The question considered here is at which biaxial strain in the (001) plane the minimum direct gap of KF (rock salt) reaches 6.18 eV, to within 0.01 eV. It is answered by calculations with WC in FLEUR MaX-R8.1. The crystal structures had previously been relaxed with PBEsol, and these calculations were made on the relaxed structures. The available settings are restricted to -1, 0, +1 and +2 %, and no intermediate values can be computed.

A first calculation at 0 % yields 6.26 eV.

The result lies above the target. To establish which way to move, a second run is made at +1 %, yielding 6.17 eV.

The result is thus close enough to the target, and the search is complete after two runs.

Exactly 6.18 eV would, on interpolation between the runs, correspond to a setting of about +0.89 %.